Finding a crystal with a chosen work function among films with (100) faces

Using PBEsol calculations in GPAW, one crystal at a time, we look among 10 films with (100) faces for a work function of 5.04 eV, within 0.04 eV. The table below lists, for each candidate, the mean nearest-neighbour distance obtained in earlier calculations.

\begin{tabular}{lrrr}
\hline
candidate & crystal structure & film & mean nearest-neighbour distance (Å) \\
\hline
TiNbMo3(100) & – & 13 Å, Nb at the surface & 2.615 \\
BaZn2Sn2(100) & P4/nmm & 4.7 Å & 2.808 \\
HfVSi(100) & P4/nmm & 3.6 Å & 2.527 \\
Ga3Sb2As(100) & Imm2 & 6.3 Å & 2.527 \\
Li2CdAg(100) & F-43m & 9.2 Å & 2.743 \\
W2Mo5(100) & C2/m & 14.0 Å & 2.608 \\
GaMoAs(100) & I4mm & 6.6 Å & 2.609 \\
PtGe(100) & Pnma & 5.7 Å & 2.470 \\
Al6In(100) & C2/m & 14.2 Å & 2.790 \\
WSiGe(100) & Ibam & 8.0 Å & 2.576 \\
\hline
\end{tabular}

Earlier results for films with (100) faces show that mean nearest-neighbour distance and work function mostly move in opposite directions, so that a larger mean nearest-neighbour distance tends to go with a smaller value of work function. We use this to guide the choice among the candidates.

The first candidate is Li2CdAg(100), and its work function comes out as 3.83 eV. The value lies below the target, so the next candidate should have a smaller mean nearest-neighbour distance. We take PtGe(100), with 2.470 Å, and obtain 5.03 eV. The result meets the condition, so this is the crystal sought, found after two runs.